Out of 8 crystals of the Cu3Au type that contain indium, I looked for one with a linear thermal expansion coefficient at 300 K of 2.4 ×10⁻⁶/K, within 0.4 ×10⁻⁶/K. Each candidate was calculated in turn using PET-OMAD-S in UPET. The table below lists the formation energy of each candidate, taken from earlier calculations.

\begin{tabular}{lr}
\hline
candidate & formation energy (eV/atom) \\
\hline
YIn3 & -0.49 \\
LuIn3 & -0.37 \\
Al3In & 0.13 \\
InCu3 & 0.02 \\
InPt3 & -0.37 \\
InAg3 & -0.05 \\
LaIn3 & -0.47 \\
InPd3 & -0.45 \\
\hline
\end{tabular}

Earlier results for crystals of the Cu3Au type that contain indium show that those with a higher formation energy mostly have a smaller linear thermal expansion coefficient at 300 K, and this was used to guide the choice of candidates.

The search started with InPt3, giving a linear thermal expansion coefficient at 300 K of 10.9 ×10⁻⁶/K.

Since the result is too high, I moved to InAg3, whose formation energy is higher at −0.05 eV/atom, and this gives 15.9 ×10⁻⁶/K.

For InAg3 the value went the wrong way, which shows that the formation energy does not decide everything. The search carries on from here. Since the result is too high, I moved to Al3In, whose formation energy is higher at 0.13 eV/atom, and this gives 2.4 ×10⁻⁶/K.

This is within the tolerance, so this crystal is the one that was being looked for.